**Finding a target work function in films with (0001) faces**

Among 14 films with (0001) faces, we look for a work function of 3.648 eV within 0.050 eV. Candidates are run one after another, with LDA in CP2K.

Here is the mean nearest-neighbour distance of each candidate, taken from earlier calculations.

```
candidate,crystal structure,film,mean nearest-neighbour distance (Å)
Al2In3(0001),–,"14 Å, Al at the surface",3.02
Sb(0001),R-3m,18.4 Å,2.90
In(0001),P6_3/mmc,13.6 Å,3.25
In3Bi2(0001),–,"14 Å, Bi at the surface",3.28
Zr(0001),hcp,10.2 Å,3.01
Te(0001),P3_121,9.9 Å,2.82
Sc(0001),hcp,5.1 Å,2.97
In3Sn2(0001),–,"14 Å, Sn at the surface",3.18
Ag(0001),P6_3/mmc,16.4 Å,2.84
Cu2Sn3(0001),P6_3/mmc,12.6 Å,2.60
VSi2(0001),P6_222,8.4 Å,2.45
Ni3Sn(0001),P6_3/mmc,8.4 Å,2.47
Y(0001),hcp,8.4 Å,3.39
Al(0001),P6_3/mmc,11.8 Å,2.79
```

Earlier results for films with (0001) faces show that a larger mean nearest-neighbour distance mostly goes with a smaller work function. This guides the choice.

We start with Al(0001), which gives 4.167 eV.

Too high. Next is In3Sn2(0001), whose mean nearest-neighbour distance is larger, at 3.18 Å. The result is 4.450 eV.

For In3Sn2(0001), the value moved away from the target. The mean nearest-neighbour distance does not explain everything, so we keep searching. Since the result is too high, the next candidate has a larger mean nearest-neighbour distance: In3Bi2(0001), at 3.28 Å, giving 4.419 eV.

The value is above the target. We move to a larger mean nearest-neighbour distance and try Y(0001) (3.39 Å), which gives 3.624 eV.

This crystal is the one we were looking for.